Among 10 crystals of three elements, one with a band gap of 1.788 eV, within 0.100 eV, is sought. Each candidate gets its own revPBE+D3(BJ) calculation in CP2K. Relaxation was done separately, with PBE, ahead of these calculations. Each candidate is listed with its mean atomic mass, which is already known.

| candidate | structure | mean atomic mass (u) |
|---|---|---|
| ZnCdSe2 | P3m1 | 83.9 |
| Sn3PbO8 | Cmmm | 57.6 |
| Al2GaP3 | Cmc2_1 | 36.1 |
| Si2GeC | R3m | 35.2 |
| Ga5As2P3 | R3m | 59.1 |
| Al2AsP | R3m | 40.0 |
| CaCdF4 | P4/mmm | 38.1 |
| SrSnO3 | Pnma | 50.9 |
| Mg7ZnO8 | P2/m | 22.7 |
| CaGe2O5 | P-1 | 33.2 |

In crystals of three elements, mean atomic mass is a useful guide, since earlier results mostly pair a higher mean atomic mass with a smaller band gap.

Ga5As2P3 is calculated first and gives 0.857 eV.

Since the value is too low, SrSnO3 is tried next for its lower mean atomic mass of 50.9 u. It gives 1.734 eV.

That matches the target of 1.788 eV within the tolerance. Search done after two runs.